# Which of the crystals of space group P6_3/mmc meets the band gap requirement

Among 8 crystals of space group P6_3/mmc, the task is to find one with a band gap of 1.8 eV, within 0.2 eV. The band gap is calculated with HSEsol in VASP 6.6.1, one candidate at a time. Structural relaxation was done in advance with PBEsol, and these calculations start from the relaxed structures.

Below is a table of the candidates and their known mean atomic mass.

```
candidate  mean atomic mass (u)
RbYTe2                    107.4
LiAuTe                    110.5
CsHfBr3                   110.2
GaInO3                     46.5
GeO2                       34.9
ScInO3                     41.6
BaAuSb                    152.0
RbAuTe2                   134.4
```

Among crystals of space group P6_3/mmc, a higher mean atomic mass has mostly gone together with a smaller band gap in earlier results, and the search uses this to choose the next candidate. The first candidate is LiAuTe, and its band gap comes out at 0.2 eV. Since the value is too low, the next choice is GaInO3, with a lower mean atomic mass of 46.5 u. The result is 3.1 eV. The result is above the target. We therefore move to a crystal with a higher mean atomic mass, namely RbYTe2 (107.4 u), which gives 1.9 eV. The result lies within the tolerance, which makes this the crystal the search set out to find.